**Selecting from crystals that contain indium on the basis of effective electron mass**

Which of 15 crystals that contain indium has an effective electron mass of 0.986 mₑ, within 0.040 mₑ? The effective electron mass is calculated with PBE+D3(BJ) in VASP 6.6.1 for one candidate at a time. Earlier calculations provide the minimum direct gap for every candidate, as collected in the following table.

| candidate | structure | minimum direct gap (eV) |
|---|---|---|
| In4Te2SeS | Cm | 0.34 |
| InB5Sb3N3 | C2 | 0.57 |
| Al2Ga2InAs5 | I-4m2 | 0.63 |
| InB5N6 | R32 | 3.17 |
| InSe | P6_3/mmc | 0.36 |
| Ga2In6Se5S3 | P3m1 | 0.46 |
| Sc3InSe3S3 | R3m | 1.66 |
| CaInH2N | P-6m2 | 0.61 |
| GaIn3O6 | R3 | 1.37 |
| InAgI2Br2 | P2/m | 0.89 |
| InB5N6 | P-62m | 3.22 |
| LiInI2Br2 | P2/m | 1.66 |
| GaInSeS | P6_3mc | 0.59 |
| ScInO3 | P3m1 | 1.22 |
| InSb3S6 | R3m | 0.42 |

Earlier results for crystals that contain indium show that those with a larger minimum direct gap mostly have a larger effective electron mass, which guides the choice among these candidates. The search starts with InSe, which gives 0.070 mₑ. The value falls short, so the choice falls on a larger minimum direct gap: InB5N6 (R32) (3.17 eV) yields 1.003 mₑ. Since this is within the tolerance of the target value, this crystal is the one that was looked for, found after two runs.